The question here is which of the 13 crystals that contain aluminium comes to a formation energy of −0.686 eV/atom, to within 0.040 eV/atom. Calculations are done one candidate at a time, with PBE in GPAW.

Previous calculations supply the mean nearest-neighbour distance of each candidate, shown in the table that follows.

| candidate | mean nearest-neighbour distance (Å) |
|---|---|
| NbAl4C4 (P-3m1) | 2.0226 |
| CeAlNi4 (Cmmm) | 2.5151 |
| ZrTaAlC (P-6m2) | 2.3987 |
| HfAl2SnO6 (P4/mmm) | 1.9991 |
| Al2Ga2AsP3 (Fmm2) | 2.4007 |
| AlCo2Ir (P4/mmm) | 2.5071 |
| AlGa3Sb4 (P3m1) | 2.6875 |
| AlGaBi2 (P4/mmm) | 3.2462 |
| Al2CuAg (P-6m2) | 2.6365 |
| AlCuS2 (I-42d) | 2.2949 |
| AlCuAg (P3m1) | 2.6378 |
| AlSn2 (I4/mmm) | 3.0570 |
| AlSbAs2 (P3m1) | 2.6417 |

Earlier work on crystals that contain aluminium suggests that their mean nearest-neighbour distances and formation energies mostly rise together, a larger mean nearest-neighbour distance going with a higher formation energy. That guided the selection here.

1. First candidate: AlSn2, 0.137 eV/atom.
2. To bring the value down, a candidate with a smaller mean nearest-neighbour distance is needed. Al2CuAg, whose mean nearest-neighbour distance is 2.6365 Å, gives −0.084 eV/atom.
3. As the result exceeds the target, the next candidate has a smaller mean nearest-neighbour distance. ZrTaAlC (2.3987 Å) yields −0.659 eV/atom.

This crystal meets the target within the tolerance, and the search finished after three runs.